## Search among crystals of space group P-43m for a target maximum zone-centre phonon frequency without LO shift

Among 12 crystals of space group P-43m, we look for one with a maximum zone-centre phonon frequency without LO shift of 505.79 cm⁻¹ within 20.00 cm⁻¹. The maximum zone-centre phonon frequency without LO shift is calculated for one candidate at a time with LDA in CP2K.

Earlier calculations provide the bulk modulus for every candidate. The following table collects these values.

| candidate | bulk modulus (GPa) |
|---|---|
| GaIn3Sb4 | 49 |
| SiGe7 | 76 |
| Rb4TiSe4 | 20 |
| B4AsN3 | 278 |
| Si5Ge3 | 89 |
| Si5Sn3 | 73 |
| InB3P4 | 129 |
| B4P3N | 200 |
| Sn5C3 | 98 |
| Ge7C | 89 |
| Ge5C3 | 146 |
| Si3SnC4 | 205 |

For crystals of space group P-43m, earlier results link the bulk modulus to the maximum zone-centre phonon frequency without LO shift. Those with a higher bulk modulus mostly have a higher maximum zone-centre phonon frequency without LO shift. The search makes use of this trend. The first calculation, for InB3P4, gives 657.55 cm⁻¹. Too high a result calls for a lower bulk modulus. The candidate Si5Ge3, at 89 GPa, gives 476.84 cm⁻¹. The last two results, joined by a straight line, point to a bulk modulus of about 95 GPa. Sn5C3 is nearest among those left (98 GPa) and gives 498.62 cm⁻¹. The crystal therefore meets the target. No further candidates were examined.